This memo sets out a search for the pressure giving ZrHfGe2O8 (I-4) a volume per atom of 10.517 Å³ within 0.020 Å³, using PBE calculations in VASP 6.6.1. Runs are limited to 0, 2.5, 5 and 10 GPa, and no intermediate settings are available.

The initial run was made at 10 GPa and gave 10.194 Å³. The result stands too low, and pressure lowers the volume per atom. On that basis 5 GPa is chosen next and gives 10.408 Å³. The last two runs, joined by a straight line, point to about 2.5 GPa. The run at 2.5 GPa, the nearest available, gives 10.525 Å³. That is close enough to the target, and the search stops at this point.